Calculations with AM05, run in SIESTA, can tell us at which pressure the lattice parameter a of AlCu (CsCl type) comes to 2.9175 Å, within a tolerance of 0.0030 Å. The calculations can only be carried out at a fixed set of settings, namely 0, 2, 4, 6 and 8 GPa.

Starting at 0 GPa, the calculation returns 2.9563 Å.

It is known that pressure usually shortens the lattice parameters. Because the result obtained so far is too high, the next run uses 4 GPa, and it yields 2.9297 Å.

If the result changed in a straight line, the target would lie at about 5.8 GPa. The run at 6 GPa, the nearest available setting, gives 2.9178 Å.

This result is within the tolerance, which brings the search to an end.

The table below lists every run described above, in the order in which it was carried out.

| pressure (GPa) | a (Å) |
|---|---|
| 0 | 2.9563 |
| 4 | 2.9297 |
| 6 | 2.9178 |